We seek a crystal among 8 crystals that contain niobium with an effective hole mass of 1.42 mₑ, within 0.10 mₑ. The effective hole mass is computed for one candidate at a time. The calculations use PBE in SIESTA. The crystal structures were relaxed beforehand with LDA.

Each candidate's band gap was calculated before. The values are listed here.

| candidate | band gap (eV) |
|---|---|
| LaNbSiGeO8 (I-4m2) | 2.567 |
| YNbSiGeO8 (I-4m2) | 2.957 |
| LuNbSiGeO8 (I-4m2) | 3.040 |
| NbAlSiGeO8 (I-4m2) | 3.363 |
| ScNbSiGeO8 (I-4m2) | 3.170 |
| YNbO4 (P-4m2) | 1.673 |
| Ta3NbO10 (Pm) | 2.800 |
| Sr2NbGaO6 (P4/mmm) | 0.754 |

For crystals that contain niobium, band gaps and effective hole masses mostly rise together in earlier results. So a larger band gap points to a larger effective hole mass. The choice follows this rule.

1. The first candidate is Ta3NbO10. Its effective hole mass comes out as 4.83 mₑ.
2. Too high. The next candidate needs a smaller band gap. We take Sr2NbGaO6, at 0.754 eV. The result is 1.29 mₑ.
3. The result lies below the target. So we move to a larger band gap. YNbO4, with 1.673 eV, gives 1.36 mₑ.

The result meets 1.42 mₑ. So this crystal is the answer.